We have 12 crystals of three elements and want the one whose Young's modulus is 203.5 GPa, give or take 10.0 GPa. Each candidate is calculated separately with SevenNet-0+D3(BJ) in SevenNet.

Here are the mean nearest-neighbour distances of the candidates, taken from calculations done before:

| candidate | mean nearest-neighbour distance (Å) |
|---|---|
| Bi5SbSe6 (P3m1) | 2.91 |
| CdHg4Te5 (I-4m2) | 2.83 |
| Ga8Se7S (P3m1) | 2.45 |
| Hf3Se2S4 (P-3m1) | 2.57 |
| Sc5AlN6 (C2/m) | 2.17 |
| Bi4TeSe5 (Cm) | 2.91 |
| NaTaO2 (P6_3/mmc) | 2.19 |
| Ga5As4P (R3m) | 2.42 |
| Sc2Br3F3 (R3) | 2.28 |
| HfNbO4 (C2/m) | 1.98 |
| Sc4AlN5 (R-3m) | 2.18 |
| Sn3Se5S (P3m1) | 2.71 |

What helps in picking candidates is that, for crystals of three elements, earlier results mostly pair a larger mean nearest-neighbour distance with a lower Young's modulus. I started with Sc4AlN5, which gives 301.4 GPa. Too high. A larger mean nearest-neighbour distance should help, so Ga8Se7S is next, with a mean nearest-neighbour distance of 2.45 Å, and it gives 36.8 GPa. A linear estimate from the last two results suggests a mean nearest-neighbour distance of about 2.28 Å. Among those left, Sc2Br3F3 is closest with 2.28 Å. Its result is 25.5 GPa. The result for Sc2Br3F3 moved away from the target. The mean nearest-neighbour distance is a guide here, not the whole story. To bring the value up, the next candidate needs a smaller mean nearest-neighbour distance. That is NaTaO2, with 2.19 Å, which gives 208.5 GPa. So this crystal is the one, found after four runs.